Screening crystals that contain tantalum for a target density

The search covers 12 crystals that contain tantalum and looks for a density of 8.7 g/cm³ within 0.4 g/cm³. Each candidate is calculated in turn with SevenNet-0 in SevenNet.

The following table gives the mean atomic mass of every candidate, known in advance.

```
candidate          mean atomic mass (u)
TaSbO5 (I4mm)                      54.7
TaAlCo2 (P4/mmm)                   81.4
Ba3Ta2O8 (R-3m)                    69.4
TaW2Mo (P4/mmm)                   161.1
TaNb5N6 (P-62m)                    60.8
LaLuTa2O8 (C2)                     67.0
HfTa4NbN6 (Cm)                     89.9
TaN (I4_1md)                       97.5
TiTaNbAl9 (Cm)                     47.0
Ta6Mo (C2/m)                      168.8
TaInO4 (P2/c)                      60.0
TaV2Co6Ni3 (R-3m)                  67.7
```

Earlier results for crystals that contain tantalum indicate that those with a higher mean atomic mass mostly have a higher density, and the search uses this.

Starting with HfTa4NbN6, the result is 13.5 g/cm³.

This is too high, so the next candidate has a lower mean atomic mass: TiTaNbAl9, with 47.0 u. It gives 4.9 g/cm³.

From a straight line through the last two runs, the target lies near a mean atomic mass of 66.0 u. LaLuTa2O8 (67.0 u) is nearest among the rest and gives 8.5 g/cm³.

The search stops here, since this crystal matches 8.7 g/cm³.